The aim is to find the biaxial strain in the (0001) plane that brings the density of WMoSe2S2 (P3m1) to 7.52 g/cm³ within 0.01 g/cm³. We calculate this with PET-OMat-S+D3(BJ) in UPET 0.3.1. We compute this quantity only at -1, -0.5, 0, +0.5 and +1 %.

The search begins at 0 %, which yields 7.47 g/cm³. Because stretching a crystal usually lowers its density and the present value is too low, we choose −0.5 % as the next setting. It gives 7.52 g/cm³. This run satisfies the tolerance and completes the search.